## Finding a crystal with a given band gap among crystals that contain cadmium

The target is a band gap of 1.12 eV, with a tolerance of 0.03 eV, and the candidates are 11 crystals that contain cadmium. Their band gap is calculated one by one with B3PW91 in PySCF 2.15.1. Structural relaxation had been carried out with PBE before the properties were calculated.

The mean atomic mass of every candidate is already known and is listed in the following table.

\begin{tabular}{lrr}
\hline
candidate & structure & mean atomic mass (u) \\
\hline
HgCdSe2 & R3m & 117.74 \\
Cd2HgS3 & Imm2 & 86.93 \\
Cd2HgSe3 & Imm2 & 110.39 \\
Cd4Te2SeS & Pm & 101.98 \\
Cd2TeSe & P-4m2 & 107.85 \\
Cd3Te2Se & P3m1 & 111.90 \\
HgCdSe2 & P3m1 & 117.74 \\
Cd2TeSe & P3m1 & 107.85 \\
Cd2HgTe3 & Imm2 & 134.70 \\
Cd2TeSe & R3m & 107.85 \\
HgCdTe2 & R3m & 142.05 \\
\hline
\end{tabular}

Earlier results for crystals that contain cadmium indicate that a higher mean atomic mass mostly goes together with a smaller band gap. The choice of candidates was based on this. As a starting point, Cd2HgTe3 is calculated, giving a band gap of 0.92 eV. With the result too low, HgCdSe2 (R3m) is chosen next for its lower mean atomic mass of 117.74 u. It gives 0.52 eV. With HgCdSe2 (R3m), the result moved in the direction opposite to the one suggested by the mean atomic mass. The rule of thumb is thus only approximate, and the search proceeds. Since the result lies below the target, the next candidate should have a lower mean atomic mass. This is Cd4Te2SeS, with 101.98 u, and its calculation gives 1.12 eV. Since this lies within the tolerance, the crystal in question is the one sought, and the search stops after three runs.